At which biaxial strain in the (001) plane does NiAgPt2Si4 (Pm) have a density of 9.69 g/cm³, to within 0.02 g/cm³? Calculations with PBEsol in Quantum ESPRESSO 7.5 are used to answer this. Runs are possible only at the following settings: -1.5, 0, +1.5 and +3 %.

At 0 %, the first result is 9.57 g/cm³.

So far the result is too low. It is known that stretching a crystal usually lowers its density. Following this, the search moves to -1.5 % and obtains 9.69 g/cm³.

The search is complete after two runs, since the value meets the tolerance.